# On the choice of share of In replaced by Al for a specified lattice parameter b in In4AsP3 (Amm2)

Calculations with PBEsol, carried out in VASP 6.6.1, are used to find the share of In replaced by Al at which In4AsP3 (Amm2) has a lattice parameter b of 7.809 Å, to within 0.030 Å. At settings other than 0, 25, 50, 75 and 100 %, no runs could be done.

The first run, at 0 %, gives 8.390 Å.

Since the search began at an end of the range and the result there is too high, only one side of the range is left to examine. The calculation at 50 % gives 8.076 Å.

A straight line fitted through the two latest points meets the target near 93 %. The closest setting available, 100 %, yields 7.811 Å.

With this value the tolerance is met, and the search is complete.